Finding the thickness of a film with (11-20) faces at which B2PN (R3m) reaches the wanted surface energy

For B2PN (R3m), I look for the thickness of a film with (11-20) faces at which the surface energy comes to 0.475 J/m², within 0.030 J/m², using PET-OMat-S in UPET. The available runs cover 4.3, 7.2, 10.1 and 13 Å, with nothing in between.

The first result, at 4.3 Å, is 0.867 J/m². The first run was made at an extreme of the available settings, and the value obtained was too high. Only the settings on one side therefore remain, and 10.1 Å is taken next. It gives 0.349 J/m². The target lies between the results at 4.3 Å and 10.1 Å, so I try 7.2 Å, which lies between them. It gives 0.492 J/m². This lies within the tolerance, so I stop the search.

I put all the runs described so far into the following table, in the order I made them.

```
thickness (Å)  surface energy (J/m²)
4.3                            0.867
10.1                           0.349
7.2                            0.492
```